For HfAl2PbO6 (I-42m), we search for the pressure that brings the band gap to 2.31 eV, allowing a deviation of 0.02 eV. All runs use PBEsol in GPAW. Only the following settings are available for runs: 0, 5, 10 and 20 GPa.

We begin at 10 GPa and obtain 2.08 eV. We are below the target and do not yet know in which direction the value rises, so a second run is made at 5 GPa. It yields 2.19 eV. The linear estimate from the last two runs is about -0.5 GPa. The nearest setting we can use is 0 GPa, and it yields 2.31 eV. We have reached the target of 2.31 eV within the tolerance, which ends the search.